Selecting crystals of two elements by estimated Vickers hardness

The estimated Vickers hardness of 10 crystals of two elements is calculated one by one with PBE in the unnamed code until one comes to 24.5 GPa within 1.0 GPa.

Earlier calculations give the bulk modulus of each candidate, listed below.

| candidate | bulk modulus (GPa) |
|---|---|
| AlP (wurtzite) | 82.65 |
| BP (wurtzite) | 162.47 |
| InSb (wurtzite) | 36.66 |
| GaAs (zinc blende) | 60.54 |
| GaP (wurtzite) | 76.60 |
| Si3N4 (P6_3/m) | 233.75 |
| InSb (zinc blende) | 36.70 |
| SiC (wurtzite) | 213.50 |
| SiC (zinc blende) | 212.71 |
| Si7Ge5 (P3m1) | 76.51 |

In earlier results for crystals of two elements, those whose bulk modulus is higher mostly have a higher estimated Vickers hardness. The selection follows this rule, restricted to crystals of two elements.

Starting with AlP, the calculated estimated Vickers hardness is 6.9 GPa. The result falls short of the target. Next is SiC (wurtzite), whose bulk modulus is higher at 213.50 GPa, and it gives 27.8 GPa. The last two results, joined by a straight line, point to a bulk modulus of about 192.84 GPa. Of the remaining crystals, SiC (zinc blende) (212.71 GPa) is nearest, with 28.1 GPa. The result for SiC (zinc blende) moved away from the target, against the rule of thumb, so the bulk modulus is not all that counts. The search continues. The next candidate, BP, has a lower bulk modulus of 162.47 GPa and gives 24.5 GPa. With this result the crystal meets the target of 24.5 GPa, after four runs in all.